### Finding the share of Se replaced by Te that gives Pt3Se4S2 (single layer) a chosen mean nearest-neighbour distance

We want to find the share of Se replaced by Te at which the mean nearest-neighbour distance of Pt3Se4S2 (single layer) comes to 2.5180 Å, to within 0.0050 Å, and use PET-MAD-S 1.6 calculations in UPET for this purpose. It is worth keeping in mind that the runs are limited to a fixed set of settings, namely 0, 25, 50, 75 and 100 %.

At 0 %, the starting point, the result is 2.4498 Å. Since the first run, made at the end of the range, gave a value that was too low, every setting that could raise it lies on the same side. We take 50 % next and find 2.4894 Å. A straight line through the last two runs reaches the target at about 86 %. The nearest setting available is 75 %, which gives 2.5148 Å. Since this lies within the tolerance, no further runs are needed. In total the search took three runs.